The mean nearest-neighbour distance of Ni3PtSi4 (Pm) should come to 2.2919 Å (tolerance 0.0006 Å). The biaxial strain in the (001) plane is varied, and each setting is calculated with PBEsol in VASP. The available settings are -2.4, -1.6, -0.8 and 0 %, and no others can be run.

First run at -1.6 %: 2.2963 Å.

So far the value is too high. Known from physics: stretching a crystal usually moves its atoms apart. Next run uses -2.4 % and gives 2.2923 Å. This meets the target of 2.2919 Å. Search ends.